Shear modulus among crystals of space group P3m1

The aim is to find, among 12 crystals of space group P3m1, one with a shear modulus of 35 GPa within 5 GPa. Candidates are calculated one after the other with PET-MAD-S 1.6 in UPET 0.3.1.

The mean nearest-neighbour distance of each candidate, known from earlier calculations, is listed below.

| candidate | mean nearest-neighbour distance (Å) |
|---|---|
| TaVC | 2.0870 |
| CaPb2SbP | 2.9154 |
| InCuSeS | 2.4033 |
| GePb3C2 | 2.3785 |
| SiGeSn2 | 2.5826 |
| In2AsP | 2.5854 |
| ZnBe3Hg2Te6 | 2.5430 |
| TaNb2CN2 | 2.2273 |
| GaAlP2 | 2.3647 |
| MgZn3Te2Se2 | 2.5458 |
| GaInBiSb | 2.7697 |
| Nb2Mo2P3C | 2.3941 |

Earlier results for crystals of space group P3m1 show that those with a larger mean nearest-neighbour distance mostly have a lower shear modulus. This trend guides the choice of candidates.

1. We start with InCuSeS, which gives 19 GPa.
2. This lies below the target. With its smaller mean nearest-neighbour distance of 2.3785 Å, GePb3C2 is calculated next and gives 27 GPa.
3. Below the target, the search moves to a smaller mean nearest-neighbour distance and takes GaAlP2 (2.3647 Å). This gives 49 GPa.

After three runs, the search was closed without finding the sought crystal. The results indicate that a match requires mean nearest-neighbour distance from 2.3647 Å to 2.3785 Å. None of the candidates not yet computed lies within these bounds. The best result was 27 GPa, obtained for GePb3C2.